Finding the pressure that gives LiV4BiO12 (P-1) a chosen lattice parameter c

Which pressure gives LiV4BiO12 (P-1) a lattice parameter c of 7.067 Å, within 0.008 Å? To find out, we calculate the lattice parameter c with LAK in VASP 6.6.1 at several settings. We can carry out runs at 0, 2.5, 5, 7.5 and 10 GPa and at no other settings.

The search opens with a run at 0 GPa, which gives 7.160 Å. So far the value is too high. Physics gives a clear hint here: pressure usually shortens the lattice parameters. Following that hint, we move to 2.5 GPa and obtain 7.126 Å. The last two points, joined by a straight line, reach the target at about 6.8 GPa. At 7.5 GPa, the nearest setting, the result is 7.042 Å. A straight line through the last two runs reaches the target at about 6.0 GPa. The nearest setting available is 5 GPa, which gives 7.083 Å. Here the search cannot succeed. The target of 7.067 Å falls between the results for the adjacent settings 5 GPa and 7.5 GPa, and neither is within the tolerance. The nearer result belongs to 5 GPa and is 7.083 Å. A straight-line estimate puts the target at about 6.0 GPa.